Strain along [11-20] under uniaxial stress required for a target uniaxial stress of AlInS3 (P6_3/mmc)

At which strain along [11-20] under uniaxial stress does the uniaxial stress of AlInS3 (P6_3/mmc) reach 0.3 GPa, within 0.1 GPa? Calculations with PBEsol in VASP answer this. The choice of setting is restricted to -1, -0.5, +0.5 and +1 %.

At −1 %, the first result is −0.6 GPa. With the value too low and given that more stretching needs more tensile stress, the next run uses −0.5 %. It gives −0.3 GPa. By a straight line through the last two results, the target lies at about +0.50 %. Run at the nearest setting, +0.5 %: 0.3 GPa. The result is within the tolerance, so the search stops here, after three runs.

The runs above are tabulated in the order made.

```
strain (%)  uniaxial stress (GPa)
−1                           −0.6
−0.5                         −0.3
0.5                           0.3
```